The search concerned 14 films that contain magnesium. A work function of 3.97 eV, with a tolerance of 0.05 eV, was to be found, and the candidates were calculated one at a time at the PBE level with VASP. For each candidate, the mean nearest-neighbour distance was determined in earlier calculations. These values are listed in the following table.

```
candidate	crystal structure	film	mean nearest-neighbour distance (Å)
Mg2Sb3(11-20)	P-3m1	4.8 Å	2.85
MgZnO2(010)	Cmmm	3.9 Å	1.93
Mg2Zn(10-10)	P-62m	18.5 Å	2.86
LiMg2(0001)	P6_3/mmc	15.1 Å	3.09
MgIn3Ag2(101)	–	9 Å, Mg at the surface	2.84
MgPb(11-20)	R-3m	3.6 Å	2.93
MgW(100)	Cmmm	8.4 Å	2.70
MgSnN2(11-20)	P-6m2	7.5 Å	2.12
Mg5In(10-10)	P-62m	19.2 Å	3.14
MgAl2(0001)	CdI2 type	21.5 Å	2.92
MgAl(11-20)	R-3m	9.1 Å	2.89
Mg3SeO2(11-20)	P-3m1	9.9 Å	2.12
MgZn(100)	–	8 Å, Mg at the surface	2.76
MgCu2O3(010)	Pmmn	9.5 Å	1.97
```

In earlier results for films that contain magnesium, candidates with a larger mean nearest-neighbour distance mostly showed a smaller work function. The search is directed accordingly.

A first calculation for LiMg2(0001) gave 3.84 eV. A result below the target was obtained, so MgAl2(0001) was selected, having a smaller mean nearest-neighbour distance of 2.92 Å. The calculation gave 4.03 eV. Drawing a straight line through the previous two results pointed to a mean nearest-neighbour distance of about 2.97 Å. Among those left, MgPb(11-20) (2.93 Å) was closest. Its result was 3.99 eV. This crystal is therefore the one that was sought, and the search is ended.